**The pressure at which SO2 (Aea2) reaches a chosen minimum direct gap**

The task is to find the pressure at which SO2 (Aea2) has a minimum direct gap of 4.72 eV, to within 0.02 eV. The minimum direct gap is calculated with HSE06+D3 in VASP 6.6.1. We are restricted to runs at 0, 1.5, 3 and 6 GPa.

We start at 0 GPa. The result is 5.18 eV. Next comes 3 GPa, which gives 4.92 eV. It is chosen because the first run, made at the extreme setting, gave a value that was too high, so only settings on the opposite side are left to try. From a straight line through the two latest points, the target should be near 5.3 GPa. At 6 GPa, the nearest possible setting, we get 4.73 eV. No more runs are needed, since this result is within the tolerance of the target.